**Finding the pressure that gives KInPd (half-Heusler) a target Fermi velocity**

The question addressed here is what pressure gives KInPd (half-Heusler) a Fermi velocity of 5.05 ×10⁵ m/s, to within 0.02 ×10⁵ m/s. Each step is a calculation with PBE, carried out in Quantum ESPRESSO 7.5. The available settings are limited to 0, 1.5, 3 and 4.5 GPa.

At 0 GPa, the starting point, the result is 4.88 ×10⁵ m/s. An undershoot at the very first run, which used the outermost setting, leaves a single direction open. Moving one step in that direction, to 1.5 GPa, gives 5.05 ×10⁵ m/s. The result falls within the tolerance, which completes the search.